Finding the biaxial strain in the (001) plane that gives La2ScAlO6 (I4/m) the right density

This search looks for the biaxial strain in the (001) plane that brings the density of La2ScAlO6 (I4/m) to 6.024 g/cm³, to within 0.010 g/cm³, using r2SCAN in VASP. Because runs can only be performed at -0.8, 0, +0.8 and +1.6 %, the question comes down to choosing among these settings.

At 0 %, the opening run comes out at 6.154 g/cm³.
So far the result is too high. Physics offers a guide here: stretching a crystal usually lowers its density. Following that hint, the next run uses +0.8 % and yields 6.087 g/cm³.
On a linear estimate, the target lies at about +1.55 %. The nearest setting that can be used is +1.6 %, and it gives 6.021 g/cm³.
That is within the tolerance, so the search ends there, after three runs.